Calculations with PBEsol in VASP 6.6.1 are used to find the biaxial strain in the (001) plane at which the minimum direct gap of Al2SbAs (P-4m2) comes to 0.540 eV, allowing a deviation of 0.008 eV. Calculations can be performed only at the following settings: 0, +1, +2 and +3 %.

At 0 %, the starting point, the result is 0.619 eV. The search began at a setting at the edge of the range, where the value proved too high. This leaves settings on a single side, of which +1 % comes next. Its result is 0.616 eV. Since the last result approached the target without reaching it, the setting is moved further on, to +2 %, yielding 0.546 eV. This result agrees with the target of 0.540 eV within the tolerance, and the search ends after three runs.